## Finding the share of Ga replaced by Al that gives Ga5InN6 (Cm) a chosen lattice parameter c

Our task is to find the share of Ga replaced by Al that brings the lattice parameter c of Ga5InN6 (Cm) to 5.1989 Å, within 0.0080 Å. Each trial is a calculation with PBEsol, run in VASP. Runs can only be made at 0, 20, 60, 80 and 100 %.

We start at 80 %. The result is 5.1563 Å. We are below the target so far. To learn which way to go, we calculate at 20 % as well, which gives 5.2411 Å. Following the straight line through the last two runs leads to about 50 %. So the next run is at 60 %, which yields 5.1937 Å. This meets the target of 5.1989 Å within the tolerance. The search took three runs.

All runs mentioned above are shown in the table below. Their order follows the order of the work.

```
share replaced (%)   c (Å)
80                  5.1563
20                  5.2411
60                  5.1937
```